Goal: among 11 crystals of four elements, find one whose net spin moment per atom is 1.72 μB within 0.04 μB. Method: PBE+rVV10L calculations in VASP 6.6.1, one candidate after another. The crystal structures were relaxed beforehand with a different method, PBE.

Each candidate's density of states near the Fermi level is known from earlier calculations. The values are:

```
candidate           DOS within 0.2 eV of the Fermi level (states/eV per atom)
HfTiFe2H2 (Amm2)                                                         0.76
La2AlFeO6 (P4/mmm)                                                       0.27
Mn6CoIrN2 (Fm-3m)                                                        1.25
Hf3VCN3 (Amm2)                                                           0.36
CrFeBP (Pmn2_1)                                                          0.60
MnFe5Ge2Sn2 (Cm)                                                         0.53
La2AlRuO6 (P4/mmm)                                                       0.29
TiMnBiAs (P3m1)                                                          0.74
Sr2NbFeO6 (P4/mmm)                                                       0.28
Mn6NiIrN2 (Fm-3m)                                                        1.09
HfTiCrN3 (Imm2)                                                          0.36
```

Earlier results for crystals of four elements show that those with a higher density of states near the Fermi level mostly have a larger net spin moment per atom. This rule guides the choice of the next candidate.

1. The first calculation is for Sr2NbFeO6 and gives 0.37 μB.
2. The result is below the target. The next choice is a crystal with a higher density of states near the Fermi level: Mn6NiIrN2, at 1.09 states/eV per atom. It gives 1.74 μB.

This matches the target of 1.72 μB within the tolerance, so this crystal is the one we are looking for.